The question to be answered is at which pressure the lattice parameter a of LiZnN (half-Heusler) reaches 4.755 Å, within 0.007 Å. It is answered by calculations with LDA in SIESTA. Only a limited set of settings is available for the calculations, namely 0, 5, 10 and 15 GPa.

A starting value of 4.671 Å is obtained at 15 GPa. The next setting is fixed by the observation that pressure usually shortens the lattice parameters. As the present value is too low, the run is made at 10 GPa. It gives 4.711 Å. From a linear estimate based on the last two results, the target should be reached near 4.5 GPa. The run is therefore made at 5 GPa, the closest setting available, and 4.755 Å is obtained. This is within the tolerance, and the search is ended.